The question here is which of 12 crystals that contain tungsten has a mean nearest-neighbour distance of 2.455 Å, to within 0.030 Å. We calculate the mean nearest-neighbour distance for one candidate at a time with r2SCAN in VASP. The following table lists the candidates together with their mean atomic mass, known beforehand.

| candidate | mean atomic mass (u) |
|---|---|
| HfTaW2N4 (Pmm2) | 97.9 |
| Au7W (Fm-3m) | 195.3 |
| Ba2CuWO6 (I4/mmm) | 61.8 |
| TaRe2WP4 (Amm2) | 107.6 |
| TaNbW2C4 (P2/m) | 86.2 |
| Hf2WC3 (I4/mmm) | 96.1 |
| WSiGe (Amm2) | 94.9 |
| WMoSe6 (P4/mmm) | 94.2 |
| TaWO4 (Cmmm) | 71.5 |
| Ta3WSi2Ge2 (Pm) | 116.0 |
| FeWO4 (P2/c) | 50.6 |
| Al2WMo (C2/m) | 83.4 |

The choice is guided by earlier results for crystals that contain tungsten, in which candidates with a higher mean atomic mass mostly have a larger mean nearest-neighbour distance. We start with TaWO4, which gives 1.993 Å. The value falls short of the target, which points to a higher mean atomic mass. The next candidate is Ta3WSi2Ge2, with 116.0 u, giving 2.591 Å. From a straight line through the last two results, the mean atomic mass we want is about 105.9 u. The nearest remaining candidate is TaRe2WP4 (107.6 u), giving 2.446 Å. That matches the target of 2.455 Å, and the search stops after three runs.